Finding the biaxial strain in the (0001) plane that gives W2MoN3 (P-6m2) a chosen maximum zone-centre phonon frequency without LO shift

We want the biaxial strain in the (0001) plane at which W2MoN3 (P-6m2) has a maximum zone-centre phonon frequency without LO shift of 490 cm⁻¹, within 2 cm⁻¹. To find it, runs are made with PBEsol in the unnamed code. Calculations can be run only at the following settings: -2, -1, 0, +1 and +2 %.

We begin at 0 %, which gives 503 cm⁻¹. This is above the target. With only one result, the direction is not yet known, so a second run at −1 % is needed. It yields 518 cm⁻¹. A linear estimate from the last two runs puts the target at roughly +0.9 %. We therefore run at +1 %, the closest available setting, and obtain 490 cm⁻¹. That meets the target: at +1 % the result is 490 cm⁻¹, found after three runs.

Taken together, the runs form the table below, arranged in the order in which they were made.

| strain (%) | max. phonon at Γ, no LO shift (cm⁻¹) |
|---|---|
| 0 | 503 |
| −1 | 518 |
| 1 | 490 |